We search for the share of Sc replaced by Al that brings the formation energy of Sc5InN6 (C2/m) to -1.0472 eV/atom. The tolerance is 0.0300 eV/atom. All runs use PBE in VASP 6.6.1. Calculations can be done for 0, 20, 60, 80 and 100 % and for no other setting.

The first run, at 0 %, gives -1.5215 eV/atom.

The first run sat at the edge of the available settings. Its value came out too low. All remaining candidates lie on one side, and 20 % is next. It yields -1.3464 eV/atom.

A linear estimate from the last two runs points to about 54 %. We run at 60 %, the closest setting available. The result is -1.0355 eV/atom.

This is within the tolerance of the target, -1.0472 eV/atom. The search ends here, after three runs.